Looking among crystals that contain lithium for a given band gap

Among 13 crystals that contain lithium, we look for one with a band gap of 3.4 eV, to within 0.2 eV. Each candidate is calculated in turn with PBE, using ABINIT.

From earlier calculations we already know the formation energy of every candidate. They are collected here.

| candidate | structure | formation energy (eV/atom) |
|---|---|---|
| LiAg2Sn | Heusler | −0.2342 |
| LiPSe2 | Cc | −0.5248 |
| LiTaS2 | P6_3/mmc | −1.0685 |
| Li4H3BrO3 | P2_1/m | −1.5904 |
| LiYHf2O6 | P4/mmm | −3.0483 |
| NaLiCO3 | C2/m | −1.7170 |
| LiMo6S8 | R-3 | −0.7865 |
| Li3AlGa2O6 | P31m | −2.0319 |
| Li5In3O4 | C2/m | −1.1445 |
| K4LiGaF8 | C2/m | −2.7690 |
| K3LiCr2O8 | P-3m1 | −2.0322 |
| BaLiAs | P-6m2 | −0.9686 |
| Li2MoSnO6 | R3 | −1.8678 |

Earlier results for crystals that contain lithium show that those with a higher formation energy mostly have a smaller band gap, and this guides the choice.

The search begins with Li5In3O4, whose band gap turns out to be 0.0 eV.

The value falls short, so we go to K4LiGaF8, whose formation energy of −2.7690 eV/atom is lower. We obtain 4.7 eV.

From a linear estimate based on the last two results, the target lies at a formation energy of about −2.3197 eV/atom. The nearest remaining candidate, K3LiCr2O8 with −2.0322 eV/atom, gives 3.0 eV.

Let us take stock. The results so far, read together with the guiding rule, place the wanted formation energy between −2.7690 eV/atom and −2.0322 eV/atom, with 3.4 eV as the aim. No candidate we have not yet tried falls inside that window, so the search stops here. The nearest we came was 3.0 eV, for K3LiCr2O8.